**Tuning the density of GaInAsP (P3m1) by strain along [0001] under uniaxial stress**

The target is a density of 4.850 g/cm³ for GaInAsP (P3m1), with an accepted deviation of 0.004 g/cm³. The required strain along [0001] under uniaxial stress is found from a series of PET-OMat-S calculations in UPET. The available settings are limited to -3, -2, -1 and 0 %, and no runs are possible at other values.

The search is started at -1 %, where 4.824 g/cm³ is found. So far the result is too low. It is known that stretching a crystal usually lowers its density. The search is therefore moved to -3 %, and 4.881 g/cm³ is obtained. The last two runs are joined by a straight line, which meets the target at roughly -1.9 %. A run at -2 %, the nearest available setting, yields 4.852 g/cm³. With this result inside the tolerance, the search is complete after three runs.

A complete record of the runs is given in the following table, ordered as they were performed.

| strain (%) | density (g/cm³) |
|---|---|
| -1 | 4.824 |
| -3 | 4.881 |
| -2 | 4.852 |